Screening of crystals of space group Cm for a given density

Objective: a density of 4.73 g/cm³ ± 0.10 g/cm³ among 8 crystals of space group Cm. Method: r2SCAN in VASP, one candidate per run. For guidance, the mean atomic mass of each candidate is known and tabulated here.

```
candidate     mean atomic mass (u)
Na4SeS5                         33
TaNb3N4O4                       48
Cu6SeS5                         52
HfPt2TeSe3S2                   111
CuAgGeS3                        57
Ga2In4As5P                      84
GaInBiAs                       117
Hf8C3N3                        108
```

In earlier results for crystals of space group Cm, mean atomic masses and densities mostly moved in the same direction: a higher mean atomic mass, a higher density. This trend guides the selection here.

Run 1: HfPt2TeSe3S2, 7.60 g/cm³.

Above target. The next candidate, CuAgGeS3, has a lower mean atomic mass of 57 u and returns 4.67 g/cm³.

That matches the target of 4.73 g/cm³, so this crystal is the one sought. The search is complete after two runs.